Which of 9 crystals of space group P-6m2 that contain iodine has an elastic constant C13 of 22.7 GPa, within 2.0 GPa? The elastic constant C13 is calculated with PET-OMat-S in UPET for one candidate at a time. Earlier calculations give the following values of volume per atom for the candidates.

| candidate | volume per atom (Å³) |
|---|---|
| Ti4P2IBr | 18.11 |
| ScV2IN2 | 14.19 |
| Mn2PI | 19.29 |
| La2Co2I | 25.66 |
| Na3I2Br | 32.71 |
| Fe2PI | 17.15 |
| Co2PI | 15.92 |
| Ti2PI | 18.93 |
| Ni2PI | 16.77 |

The choice relies on earlier results for crystals of space group P-6m2 that contain iodine: where the volume per atom is larger, the elastic constant C13 is mostly lower.

The first candidate is ScV2IN2, with an elastic constant C13 of 43.1 GPa.

Too high. Next is Ti2PI, with the larger volume per atom of 18.93 Å³, giving 45.7 GPa.

The value for Ti2PI departs from the target, against expectation from volume per atom. Other factors matter. The search continues. A candidate with a larger volume per atom should bring the value down. The next one is La2Co2I, whose volume per atom is 25.66 Å³, and it gives 21.5 GPa.

This crystal satisfies the search for 22.7 GPa. Total: three runs.